Searching films that contain tellurium for a given electron affinity

Question: which of 13 films that contain tellurium has an electron affinity of 4.04 eV, within 0.05 eV? The electron affinity is calculated with PBEsol in ABINIT 10.8.3, one candidate at a time.

Each candidate's band gap, as found in earlier calculations, is given in the table.

| candidate | crystal structure | film | band gap (eV) |
|---|---|---|---|
| Cd2Pb3Te2S3(11-20) | R3m | 8.4 Å | 1.0 |
| Li2Te(111) | antifluorite | 14.9 Å | 2.6 |
| TeSe(100) | C2 | 22.3 Å | 0.2 |
| CaPbTe2(11-20) | R-3m | 4.5 Å | 2.1 |
| Sc2GeTe3Se(010) | Imm2 | 8.7 Å | 0.3 |
| Mg3Te2S(110) | – | 12 Å, S at the surface | 0.6 |
| Sc2TeSeO(11-20) | R3m | 5.5 Å | 1.3 |
| Mg3Te2Se(110) | – | 12 Å, Se at the surface | 0.6 |
| Zn2TeSe(110) | – | 8 Å, Te at the surface | 1.6 |
| ZnTe(110) | zinc blende | 8.6 Å | 1.8 |
| Hg5TeSe2S2(100) | Imm2 | 4.3 Å | 0.9 |
| BiSbTe(11-20) | P3m1 | 6.6 Å | 0.4 |
| MgTe(110) | – | 12 Å, Te at the surface | 0.5 |

Earlier results for films that contain tellurium show that those with a larger band gap mostly have a smaller electron affinity. This guides the choice.

The search starts with Sc2TeSeO(11-20), which gives 3.75 eV. Since the value is too low, the next candidate has a smaller band gap: Cd2Pb3Te2S3(11-20), with 1.0 eV. Result: 3.81 eV. To raise the result, the next crystal has a smaller band gap: Mg3Te2S(110), 0.6 eV, giving 3.79 eV. Against the rule of thumb, the result for Mg3Te2S(110) lies further from the target. Band gap alone does not decide the outcome, and the search goes on. Since the value is too low, the next candidate has a smaller band gap: Sc2GeTe3Se(010), with 0.3 eV. Result: 4.24 eV. A straight line through the last two results puts the target at a band gap of about 0.4 eV. Of those left, BiSbTe(11-20) (0.4 eV) is nearest and gives 4.06 eV. The search is over: this is the crystal sought. Total: five runs.